Among 9 calcium vacancies, which one has a defect formation energy of 11.92 eV, within 0.40 eV? To answer this, we calculate the defect formation energy with SevenNet-l3i5 in SevenNet, one candidate after another.

Each candidate's maximum shift of a host atom is available from earlier calculations. These values appear in the table that follows.

| candidate | crystal structure | defect | max. shift of a host atom (Å) |
|---|---|---|---|
| CaCuO2 | P4/mmm | Ca vacancy, cell of 31 atoms | 0.1 |
| CaCo2P2 | I4/mmm | Ca vacancy, cell of 24 atoms | 0.0 |
| CaAl2 | cubic Laves | Ca vacancy, cell of 23 atoms | 0.1 |
| CaPd3O4 | Pm-3n | Ca vacancy, cell of 31 atoms | 0.1 |
| Ca2Ge2Sn | P4/mbm | Ca vacancy, cell of 29 atoms | 0.1 |
| CaCd3O4 | P4/mmm | Ca vacancy, cell of 31 atoms | 0.2 |
| CaZnF4 | I4_1/a | Ca vacancy, cell of 23 atoms | 0.5 |
| CaPbF4 | R-3m | Ca vacancy, −1% biaxial strain in the (0001) plane, cell of 23 atoms | 0.4 |
| CsCaF3 | cubic perovskite | Ca vacancy, cell of 34 atoms | 0.3 |

The choice is guided by a trend. For calcium vacancies, those with a larger maximum shift of a host atom mostly show a higher defect formation energy. We begin with the Ca vacancy in CaCuO2. The result is 6.73 eV. The result lies below the target. We therefore turn to a crystal with a larger maximum shift of a host atom: the Ca vacancy in CsCaF3, at 0.3 Å. Its value is 12.19 eV. The result matches the target of 11.92 eV. This crystal is the one sought.